This section determines the biaxial strain in the (001) plane at which SrLa2P2Cl2 (Cc) attains a volume per atom of 25.28 Å³, within 0.03 Å³, using PBEsol calculations carried out in VASP. Calculations are available at -1, -0.5, 0, +0.5 and +1 % and at no other settings.

We begin at 0 %, where the calculation yields 25.58 Å³. The value so far is too high. Since stretching a crystal usually gives it more volume, the next setting is -0.5 %, which gives 25.43 Å³.

A straight line through the last two runs reaches the target at about -1.00 %. The nearest available setting is -1 %, which gives 25.27 Å³. That is close enough to the target of 25.28 Å³, so no further run is needed.